The candidates are 10 crystals of space group Cmcm that contain oxygen. The goal is a mean nearest-neighbour distance of 1.7443 Å, within 0.0200 Å. We calculate the mean nearest-neighbour distance of one candidate after another, with SevenNet-0 in SevenNet 0.13.0.

The table below gives the known mean atomic mass of each candidate.

```
candidate  mean atomic mass (u)
Sc2SnO5                      36
MgSeO4                       28
La3NbO7                      57
Sb2O5                        46
VAsO4                        32
LiH2ClO                      12
CdAl2O4                      33
MnPO4                        25
VCrO4                        28
LiTaO3                       47
```

The rule for crystals of space group Cmcm that contain oxygen is simple. A higher mean atomic mass mostly comes with a larger mean nearest-neighbour distance. So mean atomic mass guides the search. The calculation for La3NbO7 comes first. It gives a mean nearest-neighbour distance of 2.1785 Å. That is too high. So a crystal with a lower mean atomic mass is next: CdAl2O4, with 33 u. It gives 1.9693 Å. The value is too high. A lower mean atomic mass should help, so we try MnPO4 (25 u). It gives 1.6073 Å. The result is below the target. We pick a crystal with a higher mean atomic mass. This is VAsO4, at 32 u. It gives 1.7600 Å. This crystal matches the target. The search ends.